At which strain along [001] under uniaxial stress does the volume per atom of TiSi2 (Fddd) come to 13.98 Å³, within 0.02 Å³? Calculations with PET-OMat-S in UPET 0.3.1 are used to answer this. Calculations are available only at the following settings: -2, -1, 0, +1 and +2 %.

Starting at 0 %, the result is 14.14 Å³. It is known that stretching a crystal usually gives it more volume. With the current value too high, the next run therefore uses -1 % and returns 14.06 Å³. A straight line through the last two runs reaches the target at about -2.0 %. The nearest available setting is -2 %, which gives 13.97 Å³. The result agrees with the target of 13.98 Å³ within the tolerance, so the search stops here.

For reference, the runs described above are tabulated here in the order in which they were performed.

| strain (%) | volume per atom (Å³) |
|---|---|
| 0 | 14.14 |
| -1 | 14.06 |
| -2 | 13.97 |